Control of the minimum direct gap of CdTe (wurtzite) by thickness of a film with (10-10) faces

Using the unnamed code with PBE, we search for the thickness of a film with (10-10) faces that brings the minimum direct gap of CdTe (wurtzite) to 1.366 eV within 0.030 eV. The accessible settings are restricted to 4, 8.1, 12.1 and 16.2 Å.

We begin at 16.2 Å and obtain 1.074 eV. The first run, at an extreme setting, gave a value too low, so only settings on one side remain. 12.1 Å is next and gives 1.200 eV. The direction is right, the step too small. At 8.1 Å, further on, the result is 1.382 eV. This meets the target of 1.366 eV within tolerance, ending the search after three runs.